Which of 11 crystals that contain strontium has a band gap of 3.386 eV, within 0.100 eV? Calculations with LDA in the unnamed plane-wave code are run for one candidate at a time. The starting point is the formation energy of each candidate, taken from earlier calculations. The table lists them.

```
candidate	structure	formation energy (eV/atom)
SrCaTiSnO6	Pmm2	-3.00
Sr5CaGeSnO2	Amm2	-1.68
BaSrNb2O6	Fm-3m	-3.23
Sr2TiRuO6	P4/mmm	-2.88
BaSrZr2O6	R3m	-3.63
SrTaNb2O6	Amm2	-2.66
Sr2HfPbO6	I4/m	-2.86
SrSc2ZrO6	R32	-3.59
Sr2TiSnO6	P4mm	-3.04
SrCaZrTiO6	P-42c	-3.56
SrCaPb2O6	I-42m	-1.98
```

In crystals that contain strontium, the band gap and the formation energy have mostly varied in opposite directions in earlier results. The search relies on this tendency when choosing candidates.

1. The first candidate is Sr2TiRuO6. Its band gap comes out as 0.000 eV.
2. Since the result is too low, a candidate with a lower formation energy is chosen. BaSrZr2O6 has a formation energy of -3.63 eV/atom and gives 3.334 eV.

With this result the sought crystal is found. The search is complete.